At which pressure does the volume per atom of ScNiO3 (P4mm) come to 10.171 Å³, within 0.020 Å³? I used PBEsol calculations in VASP to find out. I can only run the calculation at the following settings: 0, 1.5, 3, 4.5 and 6 GPa.

My first run was at 0 GPa, and the result is 10.408 Å³. The current value is too high. From physics, pressure lowers the volume per atom. The next setting is therefore 1.5 GPa, and there the value is 10.289 Å³. Drawing a straight line through the last two points puts the target at about 3.0 GPa. At 3 GPa, the closest available setting, the result is 10.183 Å³. I accepted this value, since it lies within the tolerance, and made no further runs.